**Selecting from crystals that contain aluminium by maximum zone-centre phonon frequency without LO shift**

Target: a maximum zone-centre phonon frequency without LO shift of 699.94 cm⁻¹ within 20.00 cm⁻¹, among 14 crystals that contain aluminium. Each candidate is calculated in turn with PBE in the unnamed code. Earlier calculations give the volume per atom of each candidate:

| candidate | volume per atom (Å³) |
|---|---|
| La3Al (Cu3Au type) | 30.96 |
| Al2CoCu (Heusler) | 12.43 |
| AlGaFe2 (P4/mmm) | 12.00 |
| ScAlO3 (R3c) | 10.04 |
| Al3InO6 (Cm) | 10.88 |
| Al2GaSb2As (Imm2) | 27.84 |
| Al2B3P2N3 (Cm) | 10.22 |
| Sc4AlN5 (I4/mmm) | 10.98 |
| Nb2AlC (P6_3/mmc) | 14.67 |
| MgAl2O4 (Imma) | 9.57 |
| LaScAl2O6 (R32) | 10.52 |
| AlGaO3 (R-3c) | 9.53 |
| Sr4VAlO8 (C2/m) | 13.18 |
| Al3InSb4 (R3m) | 31.63 |

Previous results for crystals that contain aluminium mostly pair a larger volume per atom with a lower maximum zone-centre phonon frequency without LO shift, and candidates are chosen accordingly. First candidate: Al3InO6, 781.49 cm⁻¹. The value is above the target, so the next candidate has a larger volume per atom. This is Sr4VAlO8 (13.18 Å³), which gives 690.54 cm⁻¹. This crystal is the one looked for, and the search ends here.